Searching crystals of space group I4/mmm that contain molybdenum for a target elastic constant C13

Using PBEsol in Quantum ESPRESSO, the elastic constant C13 was computed candidate by candidate to find, among 8 crystals of space group I4/mmm that contain molybdenum, one at 146 GPa within 2 GPa. Prior calculations supplied the volume per atom for the candidates, which is tabulated as follows.

| candidate | volume per atom (Å³) |
|---|---|
| TiMo2 | 15.29 |
| Ti2MoCN2 | 9.61 |
| W2Mo | 15.55 |
| MoSi2 | 13.25 |
| Nb7Mo | 17.19 |
| Al3Mo2 | 15.09 |
| Nb2Mo | 16.64 |
| Al3Mo | 14.82 |

For crystals of space group I4/mmm that contain molybdenum, earlier results indicated that the elastic constant C13 was mostly higher when the volume per atom was larger. The choice of candidates followed this trend.

The search started with Al3Mo and obtained 84 GPa. The value lay below the target, and the search moved to a larger volume per atom. The candidate Nb2Mo, with a volume per atom of 16.64 Å³, gave 144 GPa. The search among crystals ended here, as this candidate matched the target within the tolerance.